This entry follows a search through 10 crystals of four elements for a Young's modulus of 192.78 GPa, within 8.00 GPa. Each candidate is calculated in turn with PET-OMat-S, using UPET.

The mean nearest-neighbour distance of every candidate is already known from earlier calculations:

```
candidate            mean nearest-neighbour distance (Å)
Sn2PbTe2Se (P2_1/m)                               3.1024
Ba2NbInO6 (P4/mmm)                                2.2147
SrTiBePb2 (P4/nmm)                                2.8605
K2ZrWO6 (P4/mmm)                                  2.1525
V4MoAs4C (P3m1)                                   2.4120
SrLi4Se2I2 (P4/mmm)                               2.7182
CuAg3P4Se4 (Pm)                                   2.3064
AlGa8InAs10 (P-4)                                 2.4985
TiTaMn2O6 (R3)                                    2.0095
Nb2V3WC3 (R3)                                     2.0806
```

The choice is guided by earlier results for crystals of four elements, where the Young's modulus is mostly lower when the mean nearest-neighbour distance is larger.

First up is Sn2PbTe2Se. Its Young's modulus comes out at 52.12 GPa.

That is too low, so next comes a crystal with a smaller mean nearest-neighbour distance: AlGa8InAs10, at 2.4985 Å. It gives 88.73 GPa.

Too low. We move to a smaller mean nearest-neighbour distance and try Nb2V3WC3 (2.0806 Å), which gives 255.04 GPa.

Drawing a straight line through the last two points, the target should sit near a mean nearest-neighbour distance of 2.2370 Å. Ba2NbInO6 is nearest among those left, with 2.2147 Å, and comes out at 188.52 GPa.

This is the crystal the search was after, found after four runs.